## Search over biaxial strain in the (001) plane for a chosen mean nearest-neighbour distance of InWO4 (Cmmm)

The task is to find the biaxial strain in the (001) plane at which the mean nearest-neighbour distance of InWO4 (Cmmm) reaches 1.9898 Å, within 0.0008 Å. Calculations with r2SCAN in the unnamed code answer this. Calculations are available only at 0, +1, +2 and +3 %.

The search starts at +3 %. The result is 1.9951 Å. A result that is too high calls for a change of setting. The change is chosen because stretching a crystal usually moves its atoms apart. +1 % is taken next. It yields 1.9837 Å. A linear estimate from the last two runs puts the target near +2.1 %. The closest setting that can be used is +2 %. The run there gives 1.9893 Å. This value is close enough to the target. The search is complete.